This part of the data set looks for a crystal among 11 crystals that contain germanium whose mean nearest-neighbour distance is 1.81 Å, to within 0.02 Å. Candidates are calculated one after the other with PBEsol in GPAW.

Each candidate's mean atomic mass was already known, and these values are collected below.

| candidate | structure | mean atomic mass (u) |
|---|---|---|
| HfTiCu2Ge2 | Cmcm | 83.12 |
| MgAg2GeTe4 | I-4 | 102.88 |
| CdRe3Ge2 | P6/mmm | 136.05 |
| GeSnPb3 | Cm | 162.59 |
| TaSi5Ge6 | C2 | 63.10 |
| Ge13C3 | Cm | 61.26 |
| ZnCo2Ge | Heusler | 63.97 |
| SrCaGe | Pnma | 66.78 |
| TiGe3 | I4/mmm | 66.44 |
| BaSrCu2Ge6 | Amm2 | 78.78 |
| Ge2N2O | Cmc2_1 | 37.85 |

Earlier results for crystals that contain germanium show that those with a higher mean atomic mass mostly have a larger mean nearest-neighbour distance, and this guided the choice of candidates.

For ZnCo2Ge, the first crystal tried, the result is 2.45 Å.

The result is too high. A crystal with a lower mean atomic mass is chosen next, namely Ge2N2O, with 37.85 u, and the calculation gives 1.80 Å.

This crystal is the one that was looked for, and the search stopped here.